### Selection of a crystal by transverse speed of sound from crystals that contain selenium

This search runs through 11 crystals that contain selenium one at a time, calculating the transverse speed of sound with PET-OMat-S in UPET, until one gives 1.936 km/s within 0.030 km/s.

Candidates, with their mean atomic mass as already known:

| candidate | structure | mean atomic mass (u) |
|---|---|---|
| MgCdSeS | Pmm2 | 61.9 |
| Pb4Se5S3 | Cm | 110.0 |
| Li6Sb2Se3S3 | P1 | 44.2 |
| FeCo8Se6S2 | I4/mmm | 62.7 |
| Mg3Zn3Se5S | Cm | 58.0 |
| Zn2Cd2SeS3 | Fmm2 | 66.3 |
| Zn2TeSe | P-4m2 | 84.3 |
| GaCuHg2Se3S | Cm | 100.4 |
| Y3Au3Se5S | R3 | 107.0 |
| ZnCd2Te2Se | Imm2 | 104.1 |
| Sc2Te2Se | P-6m2 | 84.8 |

The choice of the next candidate follows a trend from earlier results for crystals that contain selenium: where the mean atomic mass is higher, the transverse speed of sound is mostly lower. The first candidate is Zn2TeSe. Its transverse speed of sound comes out as 2.099 km/s. Too high. A crystal with a higher mean atomic mass is chosen, Sc2Te2Se (84.8 u), and gives 1.918 km/s. The search ends with this crystal.